Finding the pressure that gives HfTiN2 (P4/mmm) a chosen Fermi velocity

The aim is to find the pressure giving HfTiN2 (P4/mmm) a Fermi velocity of 7.33 ×10⁵ m/s, accurate to 0.01 ×10⁵ m/s. Each run is a PBE calculation in Quantum ESPRESSO. The runs are restricted to 0, 2, 4 and 6 GPa. No other settings can be used.

At 0 GPa, the first value obtained is 7.27 ×10⁵ m/s. The first setting tried sits at the edge of the range, and the result was too low. Only settings on one side are left to try. 2 GPa comes next and yields 7.33 ×10⁵ m/s. This is within tolerance. The answer is 2 GPa, where the value is 7.33 ×10⁵ m/s, found after two runs.